The question is at which shear strain between [11-20] and [1-100] the minimum direct gap of Li8ZrO6 (R-3) reaches 5.17 eV, within 0.01 eV. Calculations with PBEsol in VASP 6.6.1 answer it. Calculations are available only at 0, +1.8, +3.6 and +5.4 %, so the answer must be chosen from these settings.

Starting at +3.6 % gives 5.13 eV. With the value below the target and no slope available from one run, a second run is made at 0 %, giving 5.19 eV. A linear estimate places the target at about +1.2 %. At +1.8 %, the nearest available setting, the result is 5.17 eV. The target of 5.17 eV is thereby reached within the tolerance, after three runs in total.